# Finding a crystal with a target band gap among crystals of space group P4/nmm that contain fluorine

The aim is to find which of 9 crystals of space group P4/nmm that contain fluorine has a band gap of 1.7 eV within 0.2 eV. Calculations with PBE in FLEUR MaX-R8.1 treat the candidates one after the other. A preceding relaxation with PBEsol provides the crystal structures used here. We list the known mean atomic mass of the candidates below.

| candidate | mean atomic mass (u) |
|---|---|
| BaCuTeF | 87 |
| BaAgTeF | 98 |
| CaIF | 62 |
| BaCdPF | 75 |
| CaBrF | 46 |
| BaMnPF | 61 |
| BaAuTeF | 120 |
| SrClF | 47 |
| BaBrF | 79 |

The choice of candidates follows a trend seen in earlier results for crystals of space group P4/nmm that contain fluorine. In these, a higher mean atomic mass usually comes with a smaller band gap. The first candidate is CaIF, whose band gap comes out at 4.1 eV. The value exceeds the target. We therefore choose BaBrF, whose mean atomic mass is higher at 79 u, and obtain 4.8 eV. The result for BaBrF moves away from the target, against the rule of thumb, so the mean atomic mass is not all that counts. We continue the search. Since the result is too high, the next candidate has a higher mean atomic mass. BaAuTeF (120 u) gives 0.7 eV. Since the result is too low, the next candidate has a lower mean atomic mass. BaAgTeF (98 u) gives 1.7 eV. The value matches the target of 1.7 eV within the tolerance, so this crystal ends the search after four runs.